### Screening crystals of space group I-4m2 for a target mean nearest-neighbour distance

Which of 9 crystals of space group I-4m2 has a mean nearest-neighbour distance of 2.47 Å within 0.02 Å? Mean nearest-neighbour distance is calculated one candidate at a time with PBE+D3 in CP2K.

Known mean atomic mass of each candidate:

| candidate | mean atomic mass (u) |
|---|---|
| AlIn2P3 | 58.3 |
| In2BAsP2 | 62.9 |
| Al3Ga4As6P | 60.0 |
| MgZn2Te3 | 89.6 |
| Ca4SbBr2N | 57.0 |
| MgHg2Te3 | 134.7 |
| In2BP3 | 55.6 |
| Al2SbP2N | 41.9 |
| MgCd2Te3 | 105.3 |

The search is guided by earlier results for crystals of space group I-4m2: where the mean atomic mass is higher, the mean nearest-neighbour distance is mostly larger as well. Candidate 1 is MgZn2Te3, with a mean nearest-neighbour distance of 2.69 Å. The value is above the target, so the next candidate has a lower mean atomic mass. This is Al3Ga4As6P (60.0 u), which gives 2.46 Å. Close enough to 2.47 Å, so this is the crystal sought.